At which strain along [0001] under uniaxial stress does the volume per atom of RhPb (P6/mmm) come to 21.75 Å³, within 0.01 Å³? We answer this with SevenNet-l3i5 runs in SevenNet. The only settings we can calculate are 0, +0.5, +1 and +1.5 %.

We begin with 0 %, which yields 21.71 Å³. The current value is too low. Because stretching a crystal usually gives it more volume, the search continues with +1 % and gets 21.78 Å³. From the last two runs a straight line gives roughly +0.57 %. We take +0.5 % as the nearest setting. Result: 21.75 Å³. This meets the target of 21.75 Å³, so no further runs are needed.